# Finding the strain along [0001] under uniaxial stress for a target mean nearest-neighbour distance in Ta2InSnS4 (P-6m2)

Calculations with PET-OMat-S in UPET are used to find a suitable strain along [0001] under uniaxial stress for Ta2InSnS4 (P-6m2). The target is a mean nearest-neighbour distance of 2.573 Å. The tolerance is 0.002 Å. Runs are possible only at the following settings: -1.5, -0.75, 0, +0.75 and +1.5 %.

At 0 %, the first run gives 2.580 Å. The current value is too high. It is known that stretching a crystal usually moves its atoms apart. The search therefore moves to -1.5 %, which gives 2.564 Å. The linear estimate through the two latest points is -0.66 %. Rounded to an available setting, this is -0.75 %. The calculation there gives 2.572 Å. The result matches the target of 2.573 Å within the tolerance. No further runs are needed.